This search determined the share of Si replaced by Ga at which the lattice parameter a of TiSi2 (Cmcm) equalled 3.549 Å within 0.002 Å, using PET-OMat-S in UPET. The runs were restricted to the following settings: 0, 5, 12.5 and 25 %.

The run at 25 % came first and gave 3.593 Å. The value from the first run was too high, and that run had already used a setting at the limit of the range. This left settings on one side only. The run with 5 % gave 3.557 Å.

A linear estimate from the last two runs gave about 0.6 %, and the calculation was therefore made at 0 %, the nearest setting, yielding 3.548 Å. This lay within the tolerance, and no further settings were tried.

The table below gives every run described above, in the order of execution.

```
share replaced (%)  a (Å)
25                  3.593
5                   3.557
0                   3.548
```